La4ZnHgSe8 (I-4): which biaxial strain in the (001) plane gave the minimum direct gap we were after

We used Quantum ESPRESSO with PBE to work out which biaxial strain in the (001) plane gave La4ZnHgSe8 (I-4) a minimum direct gap of 1.356 eV, allowing 0.006 eV either way. Only the settings -2, -1, 0, +1 and +2 % are admissible for the calculations.

We started at +2 % and got 1.482 eV. That first run, at the outermost setting, gave a value that was too high. Nothing lay past it, so we went the other way to +1 %, and the result was 1.473 eV. We were moving the right way without getting there yet, so we pushed on to 0 % and got 1.448 eV. The direction was right, but we had not gone far enough. We continued to −1 %, which came out at 1.407 eV. From the last two runs, a linear estimate gave about −2.2 %. We could not run exactly there, so we took −2 % and got 1.353 eV. This was close enough to 1.356 eV, so no further runs were needed.